Calculations with MACE-MPA-0 in MACE are used to find the biaxial strain in the (001) plane at which CrAlB3 (Cm) has a mean nearest-neighbour distance of 1.909 Å, within 0.001 Å. Runs are available only at the following settings: -3, -2, -1 and 0 %.

The initial run is made at 0 % and gives 1.925 Å. The current value is too high. Since stretching a crystal usually moves its atoms apart, the next run uses −2 %, which gives 1.909 Å. That lies within the tolerance, which ends the search.